Search over biaxial strain in the (10-10) plane for a target mean nearest-neighbour distance in Al3InO6 (R3)

This entry records the search for the biaxial strain in the (10-10) plane at which the mean nearest-neighbour distance of Al3InO6 (R3) reaches 1.907 Å, within 0.001 Å. Each run is a PBEsol calculation performed in GPAW 26.7.0. Calculations are available only at the following settings: -0.75, 0, +0.75 and +1.5 %.

A first calculation at −0.75 % returns 1.896 Å. So far the result is too low. It is known that stretching a crystal usually moves its atoms apart. The search therefore moves to 0 %, which yields 1.904 Å. Although the last step brought the value closer to the target, it was insufficient, and a run at +0.75 %, further along, follows. It yields 1.907 Å. With this result inside the tolerance, the search is complete after three runs.